### Finding the biaxial strain in the (001) plane at which GaAs (zinc blende) reaches a given volume per atom

Search for the biaxial strain in the (001) plane that brings the volume per atom of GaAs (zinc blende) to 22.399 Å³, within 0.080 Å³, using Tersoff calculations in LAMMPS. Possible settings for the runs: -1.5, 0, +1.5 and +3 % only.

The first calculation, at 0 %, comes out at 22.578 Å³. −1.5 % next, because the value is too high and stretching a crystal usually gives it more volume. Result: 22.160 Å³. Result: no setting found. −1.5 % and 0 % bracket the target of 22.399 Å³ but both miss it by more than the tolerance, and no setting lies between them. Best is 0 % (22.578 Å³). Linear estimate for the target: about −0.6 %.